For Al2CuAuSe4 (I-4), the pressure is adjusted until the lattice parameter a comes to 5.63 Å, within 0.01 Å. The lattice parameter a is calculated with r2SCAN in VASP. Runs are available only at 0, 1, 2 and 4 GPa.

Starting at 0 GPa, the calculation gives 5.73 Å. The last result was too high. The next setting was chosen on the side indicated by a known effect. That effect is that pressure usually shortens the lattice parameters. With 2 GPa, the value is 5.68 Å. From a straight line through the last two runs, the target lies at about 4.0 GPa. At 4 GPa, the nearest setting, the result is 5.63 Å. The target of 5.63 Å is reached within the tolerance. The search ends here after three runs.